At which strain along [010] under uniaxial stress does the volume per atom of PtRuO4 (Cmmm) come to 11.214 Å³, within 0.005 Å³? We answer this with SevenNet-l3i5 calculations in SevenNet 0.13.0. We can run the calculation at 0, +0.5, +1 and +1.5 %, and at no other setting.

We start at 0 %. The result is 11.175 Å³.

The value so far is too low. We know that stretching a crystal usually gives it more volume. The next setting is therefore +1 %. It gives 11.248 Å³.

A straight line through the last two runs reaches the target at about +0.53 %. The nearest available setting is +0.5 %. It gives 11.211 Å³.

The target of 11.214 Å³ is met within the tolerance. The search stops here.